Which of 9 crystals that contain sodium has an effective hole mass of 0.76 mₑ, within 0.03 mₑ? The effective hole mass is calculated with AM05 in VASP 6.6.1, one candidate at a time. The crystal structures were relaxed beforehand with r2SCAN.

Earlier calculations give the band gap for every candidate. The values are as follows.

| candidate | band gap (eV) |
|---|---|
| NaLiTaNbSe6 (Cm) | 0.80 |
| KNa2SbS4 (I-42m) | 2.10 |
| NaCu7O4 (C2/m) | 0.84 |
| NaLiNb2Se6 (Amm2) | 0.70 |
| Na3SbS4 (I-43m) | 2.02 |
| NaLiTaNbSe6 (Amm2) | 0.78 |
| NaLiTa2Se6 (Amm2) | 0.96 |
| Na4Mg4Sb3P (Cm) | 0.50 |
| Na2Mg2SbP (Cm) | 0.41 |

For crystals that contain sodium, earlier results indicate that the effective hole mass is mostly larger where the band gap is larger. This serves as a guide.

1. Na3SbS4 is calculated first and gives an effective hole mass of 1.00 mₑ.
2. To bring the value down, a candidate with a smaller band gap is taken: NaLiTa2Se6, at 0.96 eV. The result is 0.82 mₑ.
3. A straight line through the last two results puts the target at a band gap of about 0.61 eV. Of the remaining candidates, NaLiNb2Se6 is nearest, with 0.70 eV. It gives 0.76 mₑ.

This is the crystal sought. The search ends after three runs.